To find the pressure at which Ba2MgWO6 (Fm-3m) has a mean nearest-neighbour distance of 2.1350 Å, within 0.0020 Å, a series of PET-OMat-S calculations was run in UPET 0.3.1. Only the settings 0, 2.5, 5 and 10 GPa were available for the runs.

We start at 0 GPa, where the calculation yields 2.1720 Å. At this point the result is too high. It is known that pressure usually brings the atoms closer together. This points the search toward 2.5 GPa, where the value is 2.1618 Å. From the last two runs, a linear estimate puts the target at about 9.1 GPa. The closest setting available is 10 GPa, and there the result is 2.1364 Å. This meets the target of 2.1350 Å within the tolerance, so the search stops after three runs.